Screening films that contain silicon for a given value of ionisation energy

The ionisation energy of 10 films that contain silicon is calculated one by one with PBE in SIESTA until one comes within 0.10 eV of 5.18 eV. The following table lists the band gap of each candidate, taken from earlier calculations.

```
candidate	crystal structure	film	band gap (eV)
MgSiN2(010)	Pna2_1	13.0 Å	3.030
SiGe3Sn2(010)	Cm	4.3 Å, H-capped	1.814
SiC(110)	zinc blende	6.2 Å, H-capped	2.502
SrAl2Si2(11-20)	P-3m1	8.4 Å	0.474
SnGeSiC(11-20)	P3m1	7.4 Å	0.178
HfSiO4(10-10)	P6_3mc	5.1 Å	4.590
MgSiO3(100)	C2/m	5.2 Å	2.665
Si3Ge(100)	P2/m	6.4 Å, H-capped	1.371
ZrSiC2(11-20)	R3m	6.6 Å	0.691
BeSiN2(110)	I-42d	7.2 Å	2.193
```

The search is guided by earlier results for films that contain silicon, in which those with a larger band gap mostly also have a higher ionisation energy.

1. The search starts with HfSiO4(10-10), which gives an ionisation energy of 7.44 eV.
2. With the value too high, a candidate with a smaller band gap follows. SiC(110), whose band gap is 2.502 eV, gives 5.17 eV.

This crystal is the one that was looked for, and the search ends after two runs.